Which of 14 crystals that contain antimony has a band gap of 2.97 eV, within 0.10 eV? To answer this, the band gap is calculated for one candidate at a time with WC in GPAW 26.7.0. The calculations start from structures previously relaxed with r2SCAN. For all candidates, the mean atomic mass is known already, as listed here.

| candidate | structure | mean atomic mass (u) |
|---|---|---|
| AuSnSb | P2_13 | 146 |
| Al3Ga3Sb2As4 | Cm | 69 |
| ZnSb | P6/mmm | 94 |
| GeSb2Te4 | I-4m2 | 118 |
| PbSb2S3O3 | Cm | 66 |
| NaSbO3 | R-3 | 39 |
| Ga2SbAs | Pmn2_1 | 84 |
| Sr6BiSbN2 | Fm-3m | 88 |
| Al3SbAs2 | Cm | 59 |
| Pb2BiSb3S6O6 | P1 | 71 |
| Al3SbAs2 | Imm2 | 59 |
| Al2GaSb3 | I-4m2 | 81 |
| Ba4BiSb | I4mm | 147 |
| KSbO3 | R-3 | 42 |

Among crystals that contain antimony, a higher mean atomic mass has mostly gone with a smaller band gap in earlier results. The choice of candidate follows this.

The first candidate is AuSnSb, with a calculated band gap of 0.00 eV.

This is too low, so a crystal with a lower mean atomic mass comes next: KSbO3, whose mean atomic mass is 42 u. It gives 2.98 eV.

This crystal is therefore the one sought, and the search ends.